Among 10 crystals that contain aluminium, a crystal with an effective electron mass of 0.268 mₑ within 0.020 mₑ is sought. The candidates are calculated one after another with PBEsol in VASP. Earlier calculations provide the band gap for each candidate, as summarized below.

```
candidate           band gap (eV)
MgZrAl2O6 (R32)              3.75
YAl4N5 (I4/m)                2.34
AlGa3In2N6 (P31m)            1.23
Al3InSb4 (P-43m)             0.83
AlGaO3 (Pmn2_1)              2.50
AlTlAsP (Cc)                 0.40
Al3BAs2P2 (P3m1)             0.58
Al4AsP3 (I-42m)              1.27
Ba2SrAl3Si3H3 (R3)           0.56
Sr2TaAlO6 (P4/mcc)           2.75
```

In earlier results for crystals that contain aluminium, crystals with a larger band gap were mostly found to have a larger effective electron mass, and this was taken into account in choosing the next candidate.

1. A value of 0.827 mₑ is found for the first candidate, Sr2TaAlO6.
2. The value is too high, and Ba2SrAl3Si3H3, having a smaller band gap of 0.56 eV, is therefore examined. It gives 0.266 mₑ.

The target of 0.268 mₑ is reached within the tolerance, and the search was completed after two runs with this crystal.